Problem: for CdS (zinc blende), which share of S replaced by Se brings the mean nearest-neighbour distance to 2.5733 Å within 0.0060 Å? Each trial is a PET-OMAD-S calculation in UPET. Only the settings 0, 25, 50, 75 and 100 % can be used for runs.

Start at 100 %: the result is 2.6344 Å. Too high already at the end setting: this leaves only the settings on one side. Trying 50 % next gives 2.5574 Å. Between 50 % and 100 % the result crosses the target, so the next setting is 75 %. It gives 2.5739 Å. The result meets the target 2.5733 Å within the tolerance, so no further run is needed.